Here the question is which crystal among 12 crystals that contain barium reaches a Young's modulus of 15.9 GPa, within 3.0 GPa. We calculate the Young's modulus candidate by candidate with PBE in VASP.

The table below lists the mean nearest-neighbour distance of every candidate, taken from earlier calculations.

| candidate | structure | mean nearest-neighbour distance (Å) |
|---|---|---|
| BaCd2Sb2 | P-3m1 | 3.06 |
| BaAg2Se2 | I4/mmm | 2.92 |
| BaMg2Sb2 | P-3m1 | 3.05 |
| BaMgS2 | R-3m | 2.84 |
| Ba4SeS3 | Pm-3m | 3.24 |
| Ba3CaH8 | Pm-3m | 2.55 |
| BaPb3Se4 | Pm-3m | 3.17 |
| BaMg4Si3 | P4/mmm | 2.78 |
| Ba2Ta2O7 | Fd-3m | 2.13 |
| BaSr | CsCl type | 4.24 |
| BaCa3S | Pm-3m | 3.14 |
| BaSrCl4 | P4/mmm | 3.10 |

The choice of candidates is guided by earlier results for crystals that contain barium, in which a larger mean nearest-neighbour distance mostly comes with a lower Young's modulus. As a first candidate we take BaMgS2, which gives 60.5 GPa. Since we are above the target, the next candidate should have a larger mean nearest-neighbour distance. We choose Ba4SeS3, whose mean nearest-neighbour distance is 3.24 Å, and get 59.1 GPa. Because the value is above the target, we look for a larger mean nearest-neighbour distance and take BaSr (4.24 Å). Its result is 14.0 GPa. This matches the target of 15.9 GPa, so the search stops after three runs.